For GeSnSe2 (Pmc2_1), we search for the strain along [100] under uniaxial stress that yields a band gap of 0.66 eV, allowing a deviation of 0.01 eV. Each trial is a calculation with PBE in GPAW. It should be kept in mind that the geometries come from a prior relaxation with rev-vdW-DF2. The calculations, however, can only be carried out at -2, -1, 0, +1 and +2 %, and at no other settings.

At 0 %, the initial run gives a value of 0.60 eV. Because the value falls short of the target and one point alone does not reveal the trend, we add a run at -1 %, which yields 0.55 eV. From the last two points, a straight line hits the target at about +1.2 %. Running at +1 %, as close as the settings allow, yields 0.66 eV. That is within the tolerance around the target of 0.66 eV, which brings the search to an end.